The question addressed here is the biaxial strain in the (0001) plane needed for the volume per atom of AlCuTe2 (P3m1) to reach 26.3 Å³ within 0.1 Å³. It is answered by PBEsol calculations run in GPAW. Calculations are available only at -3, -2, -1 and 0 %.

A first calculation at 0 % yields 27.0 Å³. It is known that stretching a crystal usually gives it more volume. Given a result that is too high, the search continued with −1 %, which gave 26.6 Å³. A linear estimate from the last two runs places the target near −1.8 %. The closest setting that can be used is −2 %, and it yields 26.3 Å³. This meets the target 26.3 Å³ within the tolerance, and no further run is needed.

For reference, the runs described above are listed below in the sequence in which they were made.

| strain (%) | volume per atom (Å³) |
|---|---|
| 0 | 27.0 |
| −1 | 26.6 |
| −2 | 26.3 |